Pressure as a route to a target lattice parameter b in NbW2Mo (Pm)

For NbW2Mo (Pm), we seek the pressure at which the lattice parameter b comes to 4.491 Å within 0.002 Å, using PBE calculations in GPAW. Calculations are available only at 0, 2, 4 and 6 GPa, so the answer must be chosen from these settings.

The first run, at 0 GPa, gives 4.523 Å. It is known that pressure usually shortens the lattice parameters. The present value is too high, so the search moves to 2 GPa and obtains 4.511 Å.

A straight line through the last two runs reaches the target near 5.3 GPa. The nearest available setting, 6 GPa, gives 4.490 Å. With this result inside the tolerance, the search stops.